This search targets a volume per atom of 13.17 Å³, within 0.04 Å³, for Cu2Ge (P4/nmm), varying the share of Ge replaced by Si. All runs use PET-OMAD-S in UPET 0.3.1. Runs can be performed at 0, 25, 50, 75 and 100 %, and at no other setting.

Run 1 is made at 0 % and gives 13.35 Å³.

The first run used the extreme setting at one end of the available range, and its value was already too high. Only settings on one side of it could therefore bring the value down, and the next run used 25 %, which gave 13.15 Å³.

This meets the target within the tolerance. In total, two runs were needed.

An interpolation between runs places exactly 13.17 Å³ at about 22.5 %.